Which of 10 crystals that contain magnesium has an effective hole mass of 0.253 mₑ, within 0.040 mₑ? This is answered by calculating the effective hole mass of one candidate at a time, with r2SCAN in VASP. The table below lists the band gap of each candidate, taken from earlier calculations.

```
candidate,band gap (eV)
La2MgTiO6 (R-3),3.712
Mg2BeCd2HgTe6 (Pm),1.543
Mg3Zn5Se8 (Pm),2.324
Mg2Zn4Se3S3 (P3m1),2.266
MgHgGe2As4 (I-4),0.306
MgGeSb2 (Pna2_1),0.636
Mg4Ga2Ag2Se3S5 (P1),2.371
SrMgTe2 (R-3m),2.212
Mg2ZnCdHg2Te6 (Pmn2_1),1.054
MgCdO2 (P4/nmm),1.288
```

For crystals that contain magnesium, the band gap and the effective hole mass have mostly risen together in earlier results. Those with a larger band gap tend to have a larger effective hole mass, and this guides the choice.

1. The search begins with Mg4Ga2Ag2Se3S5, which gives 1.265 mₑ.
2. To bring the result down, the search picks a crystal with a smaller band gap: MgHgGe2As4 (0.306 eV). It gives 0.078 mₑ.
3. Drawing a straight line through the last two points gives a band gap of roughly 0.610 eV for the target, and the nearest remaining candidate, MgGeSb2 (0.636 eV), yields 0.158 mₑ.
4. A linear estimate from the last two results places the target near a band gap of 1.028 eV. The closest remaining candidate is Mg2ZnCdHg2Te6, at 1.054 eV. It gives 0.234 mₑ.

This crystal meets the target of 0.253 mₑ, which ends the search.